Setting pressure to reach a given density in Zr2Ge2TeO (P4mm)

Target: density of Zr2Ge2TeO (P4mm) at 7.50 g/cm³ ± 0.03 g/cm³. Variable: pressure. Method PBE, program VASP. Runs are available only at 0, 2.5, 5, 7.5 and 10 GPa.

First run at 0 GPa gives 6.89 g/cm³.
Value so far is too low. Since pressure raises the density, the next setting is 2.5 GPa, which gives 7.06 g/cm³.
From a linear fit to the last two runs, target near 9.0 GPa. Closest setting 10 GPa gives 7.48 g/cm³.
That meets the tolerance. No further runs needed.